Which biaxial strain in the (001) plane brings the density of ZnHg2Te3 (C2) to 7.743 g/cm³, give or take 0.010 g/cm³? The answer comes from RPBE+D3 calculations in GPAW. At present, the runs are limited to -1, 0, +1 and +2 %.

The search opens with a run at −1 %, which gives 7.834 g/cm³. It is known that stretching a crystal usually lowers its density. With the current value too high, the next setting is +1 %, and it gives 7.658 g/cm³. By a linear estimate from the last two runs, the target lies at about 0.0 %. Running at 0 %, the nearest available setting, gives 7.744 g/cm³. That result is close enough to 7.743 g/cm³, and the search stops after three runs.